**Finding the thickness of a film with (11-20) faces that gives CoNi (WC type) a wanted mean nearest-neighbour distance**

The question is which thickness of a film with (11-20) faces gives CoNi (WC type) a mean nearest-neighbour distance of 2.3902 Å, to within 0.0005 Å, and it is answered by PET-OMat-S calculations in UPET. Calculations are available only at 4.9, 6.1, 7.3 and 8.6 Å, so the answer has to be chosen from among these settings.

Starting at 6.1 Å, the result is 2.3889 Å.

The result falls short of the target, and one run cannot tell us which way to go. A second run at 4.9 Å gives 2.3874 Å.

That step went the wrong way, so the next run is at 7.3 Å, in the opposite direction, and gives 2.3902 Å.

This is within the tolerance, so the search ends here after three runs.

Taken together, the runs described so far are these, listed in the order in which they were performed:

| thickness (Å) | mean nearest-neighbour distance (Å) |
|---|---|
| 6.1 | 2.3889 |
| 4.9 | 2.3874 |
| 7.3 | 2.3902 |